Target mean nearest-neighbour distance in crystals of space group Pm-3m

Among 12 crystals of space group Pm-3m, one with a mean nearest-neighbour distance of 2.340 Å, within 0.040 Å, is sought. The mean nearest-neighbour distance is obtained with PBEsol in VASP, one candidate per run.

Known values of mean atomic mass for all candidates are listed here.

```
candidate   mean atomic mass (u)
Zr3CrN4                     47.7
Pb4Te3Se                   161.3
AlFe3Ge                     53.4
Nb15In                      94.3
KB6                         14.9
Ti3VCo8Sn4                  71.3
Hf3NbN4                     85.6
TiNb3C4                     46.8
ZrIn3CN3                    61.2
Cd4N                        92.7
Cu3IrN                      79.4
LaPb3S4                    111.1
```

The choice is guided by earlier results for crystals of space group Pm-3m: a larger mean nearest-neighbour distance is mostly found where the mean atomic mass is higher.

Starting with Cd4N, the result is 2.486 Å. Above target. Next is Ti3VCo8Sn4, chosen for its lower mean atomic mass (71.3 u), with the result 2.581 Å. For Ti3VCo8Sn4, the result departs from the rule of thumb and moves away from the target. Factors besides mean atomic mass play a role here. The search proceeds. Since the value is above the target, a crystal with a lower mean atomic mass is chosen next. This is Zr3CrN4 (47.7 u), which gives 2.242 Å. Joining the two most recent results by a straight line indicates a mean atomic mass of about 54.5 u. Among those left, AlFe3Ge (53.4 u) lies nearest and gives 2.313 Å. This crystal is the one that was looked for, and the search ends here.